**Which of the crystals of space group P3m1 that contain platinum has the wanted bulk modulus**

The task is to find a crystal with a bulk modulus of 149 GPa, within 6 GPa, among 10 crystals of space group P3m1 that contain platinum. Each candidate is calculated separately with PBEsol in the unnamed plane-wave code.

The table below lists the volume per atom of each candidate, as known from earlier calculations.

| candidate | volume per atom (Å³) |
|---|---|
| TiAl2Pt | 15.506 |
| Al3CuPt | 15.335 |
| AlCuPt | 13.823 |
| AlCuPt2 | 14.002 |
| Ti2AlPt | 15.725 |
| Al2CuPt | 14.359 |
| Pt2RhIr | 14.450 |
| CuPtIrRu | 13.664 |
| Cu3AgPt2 | 13.606 |
| Al3NiPt | 14.739 |

Among crystals of space group P3m1 that contain platinum, a larger volume per atom has in earlier results mostly gone together with a lower bulk modulus. The search draws on this tendency.

The first candidate is Pt2RhIr. Its bulk modulus comes out as 308 GPa. Too high a result points to a crystal with a larger volume per atom. The choice is Ti2AlPt, with 15.725 Å³. It yields 149 GPa. The tolerance is satisfied. The search ends with this crystal.